Among 12 crystals that contain carbon, we looked for a maximum zone-centre phonon frequency without LO shift of 744.0 cm⁻¹ to within 30.0 cm⁻¹, calculating one candidate at a time with r2SCAN in the unnamed plane-wave code.

For each candidate, the mean atomic mass was known beforehand:

```json
[
  {"candidate": "CO2", "structure": "P6_222", "mean atomic mass (u)": 14.67},
  {"candidate": "TiC2O6", "structure": "C222", "mean atomic mass (u)": 18.65},
  {"candidate": "Si3Ge2PbC2", "structure": "P3m1", "mean atomic mass (u)": 57.59},
  {"candidate": "TiMoC", "structure": "P3m1", "mean atomic mass (u)": 51.94},
  {"candidate": "TaNbC", "structure": "P3m1", "mean atomic mass (u)": 95.29},
  {"candidate": "HgSnCO", "structure": "R3m", "mean atomic mass (u)": 86.83},
  {"candidate": "TiTaC", "structure": "P3m1", "mean atomic mass (u)": 80.28},
  {"candidate": "LaRuC", "structure": "P4/nmm", "mean atomic mass (u)": 84.00},
  {"candidate": "Nb2SiC", "structure": "P-6m2", "mean atomic mass (u)": 56.48},
  {"candidate": "NbSiC2", "structure": "R3m", "mean atomic mass (u)": 36.25},
  {"candidate": "LiMgC12", "structure": "P6/mmm", "mean atomic mass (u)": 12.53},
  {"candidate": "VMoC", "structure": "P3m1", "mean atomic mass (u)": 52.97}
]
```

Earlier results had shown that, for crystals that contain carbon, the mean atomic mass and maximum zone-centre phonon frequency without LO shift mostly move in opposite directions, a higher mean atomic mass going with a lower maximum zone-centre phonon frequency without LO shift. This informed the choice.

A first calculation for LiMgC12 gave 1465.0 cm⁻¹. Since the result was too high, we chose TiTaC, with a higher mean atomic mass (80.28 u). Its result was 628.0 cm⁻¹. The result fell short of the target, so we went to Si3Ge2PbC2, whose mean atomic mass of 57.59 u is lower. It gave 736.1 cm⁻¹. This was the crystal we were looking for, so the search ended after three runs.